This search aims to find which of 11 crystals that contain antimony reaches a bulk modulus of 58.0 GPa, to within 0.7 GPa. The calculations use PET-MAD-S 1.6 in UPET 0.3.1, one crystal after another.

Earlier calculations already provide the volume per atom of each candidate, listed in the table below.

```
candidate      structure  volume per atom (Å³)
AlGaIn4Sb2As4       P3m1                28.663
GaIn3Sb3P            R3m                30.911
InSi2SbO8          I-4m2                10.699
Ga5Sb4P              I-4                26.902
Ga4Sb2AsP          P-42m                25.049
Ga2In2SbAsP2          Cm                25.614
Li2Zn2SbP          P-4m2                18.210
Ca3Ag3SbP2         P-62m                21.612
Al2GaInSb4            Cm                30.666
GaInSbP             Pmm2                27.124
Al4SbAs2P             Pm                23.806
```

Past results for crystals that contain antimony suggest that a larger volume per atom mostly comes with a lower bulk modulus. The search leans on that tendency when picking candidates.

The calculation begins with Ca3Ag3SbP2 and returns 61.3 GPa. Since the value is above the target, the search moves to a crystal with a larger volume per atom, namely Al4SbAs2P (23.806 Å³), which gives 64.7 GPa. The result for Al4SbAs2P moved away from the target, against the rule of thumb, so the volume per atom is evidently not all that counts. The search goes on. Being too high, the result points towards a larger volume per atom, so Ga4Sb2AsP is tried next. Its volume per atom is 25.049 Å³, and it yields 58.2 GPa. With that, the target of 58.0 GPa is met within the tolerance, and the search has found its crystal after three runs.